We sought the biaxial strain in the (0001) plane at which the volume per atom of CoRu6Mo3 (P3m1) reaches 13.43 Å³, within 0.02 Å³, using PBEsol calculations in the unnamed plane-wave code. Within this study, runs can be made at -2.25, -1.5, -0.75 and 0 % and at no other setting.

Our initial setting of −0.75 % gives 13.57 Å³.

At this stage the result was too high. It is known that stretching a crystal usually gives it more volume, so −2.25 % was chosen next, giving 13.30 Å³.

From a straight line through the two most recent points, the target lies at roughly −1.53 %. At −1.5 %, the closest setting available, we obtain 13.43 Å³.

Since this result is within the tolerance, no further runs were needed. In total, the search took three runs.

Below, each run discussed in this section is listed in the sequence in which it was made.

| strain (%) | volume per atom (Å³) |
|---|---|
| −0.75 | 13.57 |
| −2.25 | 13.30 |
| −1.5 | 13.43 |